# A screen of crystals that contain arsenic for a target shear modulus

Using SevenNet-0+D3(BJ) in SevenNet, we went through 12 crystals that contain arsenic one candidate at a time, looking for one with a shear modulus of 28.7 GPa, within 0.6 GPa.

The formation energy of each candidate is known from earlier calculations and is listed below.

```
candidate    structure  formation energy (eV/atom)
Al5As4P            R3m                      −0.462
ZnAl2SiAs4       I-42m                      −0.293
AlHgAsSe           R3m                      −0.319
Al8As3P5            Pm                      −0.528
In5As4P            R3m                      −0.166
Ba2TaAsO6        Fm-3m                      −2.550
Ga5As4P            R3m                      −0.327
AlIn6As6P           Cm                      −0.208
Sb2As2Te5Se        R3m                      −0.115
Al2In4AsPN4         Cm                      −0.186
AlGa4As4P          R3m                      −0.354
Al2Ga2SbAs3        R3m                      −0.283
```

Among crystals that contain arsenic, a higher formation energy has mostly gone together with a lower shear modulus in earlier results. This trend guides which candidate we try next.

The search starts with Al2In4AsPN4, which gives 25.6 GPa. To bring the result up, we pick a crystal with a lower formation energy, namely AlGa4As4P (−0.354 eV/atom), and obtain 28.6 GPa. This is within the tolerance of the target value, so this crystal is the one we were looking for, found after two runs.